Among 12 films with (11-20) faces, a crystal with an electron affinity of 3.19 eV, within 0.06 eV, was sought. Candidates were calculated one after another using PBEsol in VASP. Structural relaxation had been done earlier with PBE, and those structures were used as input. For each candidate, band gap was available from earlier calculations and is shown here.

```
candidate          crystal structure    film  band gap (eV)
MgZnSe2(11-20)                   R3m  16.6 Å            1.8
ZnTe(11-20)                 wurtzite  10.9 Å            1.8
Al2CS(11-20)                     R3m   8.6 Å            0.6
BP(11-20)                       R-3m   6.4 Å            0.4
Mg4Te3Se(11-20)                 P3m1  11.3 Å            2.4
AlN(11-20)                  wurtzite   6.3 Å            2.7
PtTeSe(11-20)                   P3m1   3.9 Å            0.5
LiGaSe2(11-20)                   R3m   4.1 Å            2.6
ZnO(11-20)                  wurtzite   9.9 Å            1.2
Sn4PbTe2S3(11-20)                R3m   8.6 Å            0.9
GaInP2(11-20)                   P3m1   8.1 Å            1.6
AlInAsP(11-20)                   R3m  12.4 Å            1.0
```

In earlier results for films with (11-20) faces, a smaller electron affinity was mostly found where the band gap was larger. This trend guided the search. The first calculation, for ZnO(11-20), gave 4.98 eV. The value was too high. The search moved to a larger band gap with LiGaSe2(11-20) (2.6 eV), which gave 3.75 eV. Being too high, the value called for a crystal with a larger band gap. AlN(11-20), at 2.7 eV, was chosen and gave 3.18 eV. This crystal was within the tolerance of the target, and the search ended after three runs.